### HgSiO3 (C2/m): determination of the pressure that yields a target lattice parameter c

For HgSiO3 (C2/m), the pressure is varied until the lattice parameter c comes within 0.001 Å of 5.960 Å, with each setting calculated in SIESTA at the PBE level. Runs are possible at the following settings only: 0, 2, 4 and 6 GPa.

The first run is made at 0 GPa and gives 5.963 Å. The value obtained so far is too high. Since pressure usually shortens the lattice parameters, the next run is made with 2 GPa, which gives 5.960 Å. This result is accepted as within the tolerance, and the search is concluded.